Target: shortest interatomic distance of AlOs (CsCl type) equal to 2.567 Å ± 0.002 Å, varying the pressure. Method: PBEsol, run in the unnamed code. Runs can be performed at -2, -1, 0, 0.3, 0.7, 1.5, 3, 5, 7.5 and 10 GPa, and at no other setting.

The first run, at 10 GPa, gives 2.560 Å. The setting 7.5 GPa is chosen next, since the value so far is too low and pressure usually brings the atoms closer together. The calculation at 7.5 GPa gives 2.568 Å. The value at 7.5 GPa, 2.568 Å, satisfies the target of 2.567 Å.